**Tuning Sr2TiBr2N2 (I4/mmm) to a target mean nearest-neighbour distance by way of the pressure**

Goal: find the pressure at which the mean nearest-neighbour distance of Sr2TiBr2N2 (I4/mmm) reaches 2.3316 Å, within 0.0060 Å. Calculations with PBEsol in VASP answer this. Possible settings: 0, 5, 10, 15 and 20 GPa only.

Run one is at 0 GPa and gives 2.4283 Å. Pressure usually brings the atoms closer together. With the current value too high, that points to 5 GPa, which gives 2.3885 Å. A linear estimate from the last two runs points to about 12.1 GPa. The closest available setting, 10 GPa, gives 2.3572 Å. Following a straight line through the last two runs, about 14.1 GPa should hit the target. At 15 GPa, the nearest setting available, the result is 2.3307 Å. Target reached within the tolerance after four runs, so no further runs are needed.